Screening crystals of space group P4/mmm by maximum zone-centre phonon frequency without LO shift

Looking for a maximum zone-centre phonon frequency without LO shift of 236.1 cm⁻¹ within 10.0 cm⁻¹ among 8 crystals of space group P4/mmm, calculating one candidate at a time with LDA in GPAW 26.7.0. Earlier calculations give the mean nearest-neighbour distance for all candidates, collected in this table.

```
candidate,mean nearest-neighbour distance (Å)
CoRuSi2,2.4209
RbNaPb2Br6,3.1117
RbZn4As3,2.6060
NiCu2Hg,2.5991
YScN2,2.3138
Ta3Mo,2.7810
Al2CuRh,2.5465
Ge4Se3S,2.6949
```

In earlier results for crystals of space group P4/mmm, those with a larger mean nearest-neighbour distance mostly showed a lower maximum zone-centre phonon frequency without LO shift. So we lean on the mean nearest-neighbour distance when choosing. Starting with Al2CuRh: 378.4 cm⁻¹. Too high, so we chose Ta3Mo, with a larger mean nearest-neighbour distance of 2.7810 Å. It gives 204.9 cm⁻¹. The linear estimate points to a mean nearest-neighbour distance of about 2.7388 Å. Closest among the rest is Ge4Se3S, with 2.6949 Å. Result: 198.9 cm⁻¹. That went the wrong way for Ge4Se3S. Mean nearest-neighbour distance clearly isn't the whole story, but the search goes on. Next comes RbZn4As3, chosen for its smaller mean nearest-neighbour distance of 2.6060 Å because the last result was too low, and it yields 233.1 cm⁻¹. That settles it: this is the crystal we were looking for.